## Adjusting the share of Te replaced by As to set the maximum gap near the Fermi level of Sb2Te2Se (sheet)

We sought the share of Te replaced by As at which the maximum gap near the Fermi level of Sb2Te2Se (sheet) reaches 0.79 eV, within 0.01 eV, using PBEsol calculations in VASP 6.6.1. Runs can be carried out only at 0, 7.14, 12.5 and 25 %, with no intermediate settings.

A first calculation at 12.5 % gives a value of 0.72 eV. With the value below the target and only one point available, we added a run at 7.14 %, which yields 0.74 eV.

The last step went in the right direction but not far enough, so we continued further to 0 %, which gives 0.79 eV. With this result inside the tolerance, the search stops, having taken three runs in total.